This search covers 13 crystals of space group P3m1 that contain antimony and targets an elastic constant C11 of 91 GPa within 2 GPa. The elastic constant C11 is calculated for each candidate in turn, with r2SCAN in the unnamed code.

Earlier calculations provide the following formation energies for the candidates.

<table>
<tr><th>candidate</th><th>formation energy (eV/atom)</th></tr>
<tr><td>In4SbAs2P</td><td>−0.31</td></tr>
<tr><td>Al2InSbAs2</td><td>−0.38</td></tr>
<tr><td>In6SbAs5</td><td>−0.35</td></tr>
<tr><td>Al3SbAs2</td><td>−0.47</td></tr>
<tr><td>AgPdSnSb</td><td>−0.21</td></tr>
<tr><td>Al6SbAs5</td><td>−0.55</td></tr>
<tr><td>Ga2InSbAs2</td><td>−0.27</td></tr>
<tr><td>Al3GaIn2Sb6</td><td>−0.23</td></tr>
<tr><td>GaIn2SbAs2</td><td>−0.28</td></tr>
<tr><td>Ga6SbAs5</td><td>−0.40</td></tr>
<tr><td>AlIn3Sb3N</td><td>0.06</td></tr>
<tr><td>AlGa5SbAs5</td><td>−0.41</td></tr>
<tr><td>Y3Sc2InSb6</td><td>−1.03</td></tr>
</table>

Earlier results for crystals of space group P3m1 that contain antimony show that those with a higher formation energy mostly have a lower elastic constant C11, which guides our choice among them.

The first result, for In6SbAs5, is 94 GPa. The result is above the target. Next is In4SbAs2P, with a higher formation energy of −0.31 eV/atom, giving 92 GPa. With 92 GPa, In4SbAs2P reaches the target of 91 GPa. The search took two runs.